Target: a mean nearest-neighbour distance of 2.475 Å for GaSe (P6_3/mmc), to within 0.001 Å, by varying the biaxial strain in the (0001) plane. Calculations were done with PBE+D3(BJ) in VASP 6.6.1. Only 0, +0.8, +1.6 and +2.4 % can be used as settings for the runs.

We started at 0 %, which gives 2.460 Å. Stretching a crystal usually moves its atoms apart, as is well established. With the value too low, the search moves to +0.8 % and obtains 2.465 Å. From the last two runs, a linear estimate gives roughly +2.40 %. The run at +2.4 %, the closest available, yields 2.475 Å. That is within the tolerance of the target, so the search stops here.